**Determination of the biaxial strain in the (001) plane at which GaAlN2 (P-4m2) reaches a target mean nearest-neighbour distance**

The question is at which biaxial strain in the (001) plane the mean nearest-neighbour distance of GaAlN2 (P-4m2) equals 1.9081 Å, to within 0.0007 Å. It is answered by PBEsol calculations carried out in Quantum ESPRESSO. Runs are available only at the following settings: 0, +0.8, +1.6 and +2.4 %.

At +0.8 %, the calculated value is 1.9130 Å. The current result is too high. It is known that stretching a crystal usually moves its atoms apart. Accordingly, 0 % is chosen next. Result: 1.9085 Å. This value lies within the tolerance around the target of 1.9081 Å, so the search stops here.